## Which of the crystals that contain indium has the wanted minimum direct gap

The search covers 12 crystals that contain indium for a minimum direct gap of 1.898 eV, within 0.080 eV. Each candidate is run separately with r2SCAN in VASP 6.6.1. Relaxation of the structures was done earlier with PBE, not with the method used here. Below, the mean atomic mass of each candidate, known in advance.

<table>
<tr><th>candidate</th><th>structure</th><th>mean atomic mass (u)</th></tr>
<tr><td>InAlN2</td><td>P-4m2</td><td>42</td></tr>
<tr><td>Sc2AlIn2BN6</td><td>Cm</td><td>37</td></tr>
<tr><td>Hf2Ga2InN5</td><td>R-3m</td><td>68</td></tr>
<tr><td>In5As3P2</td><td>R3m</td><td>86</td></tr>
<tr><td>GaInTl2Se4</td><td>I-42m</td><td>114</td></tr>
<tr><td>Y2Sc3InN6</td><td>Cm</td><td>43</td></tr>
<tr><td>GaIn2As2P</td><td>P3m1</td><td>80</td></tr>
<tr><td>AlIn3P4</td><td>R3m</td><td>62</td></tr>
<tr><td>Y2AlGaIn2N6</td><td>Pm</td><td>49</td></tr>
<tr><td>In2Si2O7</td><td>C2/m</td><td>36</td></tr>
<tr><td>YSc2In2N5</td><td>R-3m</td><td>48</td></tr>
<tr><td>InBN2</td><td>I-42d</td><td>38</td></tr>
</table>

Earlier results for crystals that contain indium show that a higher mean atomic mass mostly goes with a smaller minimum direct gap, which guides the choice.

In2Si2O7 comes first. Its minimum direct gap is 3.314 eV. The result is too high. Next comes GaIn2As2P, whose mean atomic mass is higher (80 u). It gives 0.157 eV. The linear estimate from the last two results is a mean atomic mass of about 56 u. The closest remaining candidate is AlIn3P4, at 62 u: 1.355 eV. A straight line through the two latest results reaches the target at a mean atomic mass of about 54 u. Next is Y2AlGaIn2N6, the closest left at 49 u, giving 1.851 eV. That matches the target of 1.898 eV, so this is the crystal sought, found after four runs.